Sheets that contain sulfur screened for effective electron mass

We look for an effective electron mass of 0.509 mₑ, within 0.020 mₑ, among 13 sheets that contain sulfur. Each candidate gets its own rev-vdW-DF2 calculation in Quantum ESPRESSO. The table lists the band gap of each candidate from earlier calculations.

```
candidate           form  band gap (eV)
PtSnSe2S2       3 layers          0.875
Ge2Sn2TeS3  single layer          0.397
Sb4Se3S3    single layer          0.989
SnPS3       single layer          1.700
PtSnS4          2 layers          0.956
Sb2S3           3 layers          0.399
GeS             4 layers          1.283
HfPtSe2S2   single layer          0.519
ZrSeS           2 layers          0.600
PtSn2S6     single layer          1.417
MoS2            3 layers          1.077
ZrS2            5 layers          0.873
Sn2SbS2I3   single layer          1.149
```

Earlier results for sheets that contain sulfur show that a larger band gap mostly goes with a larger effective electron mass. This guides the choice among these candidates. The first candidate is MoS2. Its effective electron mass comes out at 0.682 mₑ. Too high. Next comes PtSnS4, whose band gap is smaller at 0.956 eV. Its result is 0.516 mₑ. This crystal meets the target. No further candidates are needed.